The pressure that brings GaB3P2N2 (Amm2) to the wanted lattice parameter b

For GaB3P2N2 (Amm2), I look for the pressure at which the lattice parameter b comes to 6.2370 Å, within 0.0050 Å, using PET-OMat-S in UPET. Keep in mind that the setup allows 0, 1.5, 3 and 4.5 GPa and nothing else.

Starting at 3 GPa, I get a value of 6.1698 Å. At this point the result is too low, and pressure usually shortens the lattice parameters. That points to 0 GPa, and the run there gives 6.2383 Å. That result is close enough to 6.2370 Å, and the search ends after two runs. Interpolating between the runs, exactly 6.2370 Å would come at about 0.06 GPa.